Our question: at what strain along [001] under uniaxial stress does the uniaxial stress of NdMn2Si2 (I4/mmm) reach 1.5 GPa, within 0.3 GPa? We answer it with PET-OMat-S calculations in UPET. Our choice is limited to -2, -1, +1 and +2 %. Any other setting is outside what we can compute.

Our starting point is -2 %. There the value is -2.6 GPa. Physics tells us that more stretching needs more tensile stress. The value is too low, so we step to -1 %. The result is -1.2 GPa.

A linear estimate from the last two runs puts the target near +0.9 %. We take the closest setting we have, +1 %. The result is 1.3 GPa. This is close enough. At +1 % we get 1.3 GPa, which meets the target. We needed three runs.